Calculations with PBE in Quantum ESPRESSO are used to locate the biaxial strain in the (0001) plane at which the density of NbN (WC type) reaches 8.76 g/cm³ to within 0.03 g/cm³. Runs are limited to -4.5, -3, -1.5 and 0 %, and no intermediate settings are available.

At 0 %, the starting point, the result is 8.12 g/cm³. So far the value is too low. It is known that stretching a crystal usually lowers its density. The search therefore moves to -1.5 %, which gives 8.33 g/cm³. A straight line through the last two runs reaches the target at about -4.6 %. The nearest available setting is -4.5 %, which gives 8.75 g/cm³. This agrees with the target of 8.76 g/cm³ within the tolerance, and the search ends after three runs.